This search looks for a crystal with an ionisation energy of 4.700 eV, within 0.100 eV, among 12 films that contain silicon. Each candidate in turn gets a PBE calculation in CP2K 2026.2. The crystal structures come from a prior relaxation with PBEsol.

Earlier calculations give the band gap of each candidate, as listed below.

```json
[
  {"candidate": "SiGe4Sn(100)", "crystal structure": "Imm2", "film": "6.1 Å, H-capped", "band gap (eV)": 1.070},
  {"candidate": "MgSiN2(11-20)", "crystal structure": "P3m1", "film": "9.3 Å", "band gap (eV)": 1.774},
  {"candidate": "Si2Ge5C(11-20)", "crystal structure": "P3m1", "film": "7.5 Å", "band gap (eV)": 0.368},
  {"candidate": "CaAl2Si2(11-20)", "crystal structure": "–", "film": "8 Å, Ca at the surface", "band gap (eV)": 0.458},
  {"candidate": "SiGeSn(100)", "crystal structure": "Ima2", "film": "8.2 Å, H-capped", "band gap (eV)": 0.958},
  {"candidate": "Si3Sn(11-20)", "crystal structure": "P3m1", "film": "4.0 Å, H-capped", "band gap (eV)": 2.834},
  {"candidate": "SiGe2(11-20)", "crystal structure": "P3m1", "film": "4.0 Å, H-capped", "band gap (eV)": 2.116},
  {"candidate": "HfSiO4(110)", "crystal structure": "F-43m", "film": "8.7 Å", "band gap (eV)": 0.783},
  {"candidate": "SiO2(001)", "crystal structure": "rutile", "film": "4.0 Å", "band gap (eV)": 1.966},
  {"candidate": "Si2N2O(110)", "crystal structure": "Cmc2_1", "film": "9.4 Å", "band gap (eV)": 3.944},
  {"candidate": "SiC(10-10)", "crystal structure": "wurtzite", "film": "10.7 Å, H-capped", "band gap (eV)": 2.841},
  {"candidate": "Mg4SiGe(11-20)", "crystal structure": "R-3m", "film": "11.2 Å", "band gap (eV)": 0.160}
]
```

Among films that contain silicon, a larger band gap mostly goes with a higher ionisation energy, according to earlier results. The search uses this to choose among the candidates.

1. The search begins with SiO2(001). Its ionisation energy comes out at 7.024 eV.
2. To bring the result down toward the target, we choose a smaller band gap: Mg4SiGe(11-20) with 0.160 eV, giving 3.946 eV.
3. We next calculate CaAl2Si2(11-20), whose band gap of 0.458 eV lies nearest to the estimate of about 0.602 eV from a straight line through the last two results. It gives 4.077 eV.
4. From a straight line through the two latest points, the target lies at a band gap of about 1.875 eV. Among the rest, MgSiN2(11-20) with 1.774 eV is closest. It returns 4.755 eV.

The search therefore ends with this crystal as the one sought.